We want the biaxial strain in the (001) plane that brings the volume per atom of Si2GeO6 (C222) to 14.705 Å³, to within 0.010 Å³. Calculations with SevenNet-0 in SevenNet are used to find it. The workflow can run calculations only at -2.4, -1.6, -0.8 and 0 %.

At -0.8 %, the first calculation gives 14.802 Å³. The current value is too high. Since stretching a crystal usually gives it more volume, the next setting has to lie on the side that corrects this, which is -2.4 %. It gives 14.603 Å³. A linear estimate based on the last two runs points to about -1.58 %. At -1.6 %, the closest setting available, we obtain 14.706 Å³. That is close enough to 14.705 Å³ to fall within the tolerance, and the search stops after three runs.